We are looking for a crystal with a formation energy of -0.306 eV/atom, within 0.060 eV/atom, among 12 crystals that contain tungsten. The formation energy of each candidate is calculated with r2SCAN in VASP 6.6.1, one by one. From previous calculations, the candidates have these values of volume per atom:

```
candidate,volume per atom (Å³)
WMo3Si8 (C2/m),13.393
NbAlRhW (P4mm),15.518
Nb2PtW (Amm2),16.697
CrWO6 (P4/mmm),12.888
TiRuWC (P-6m2),12.676
V2WCN2 (Pm),9.993
TaW4Mo3 (Cmmm),16.092
WMoSi3Ge (Cm),13.813
ZrW2 (cubic Laves),18.550
Ta4WMoC2N4 (Cm),11.358
Sr2WMoO6 (Fm-3m),12.908
Ta2W3 (Fmmm),16.657
```

For crystals that contain tungsten, earlier results show that volume per atom and formation energy tend to rise together: a larger volume per atom mostly means a higher formation energy. We use this to pick the next candidate. The search begins with TaW4Mo3, giving -0.035 eV/atom. The result is above the target, so we turn to a crystal with a smaller volume per atom, namely WMoSi3Ge (13.813 Å³), which gives -0.270 eV/atom. This crystal fits the target of -0.306 eV/atom, and the search ends here.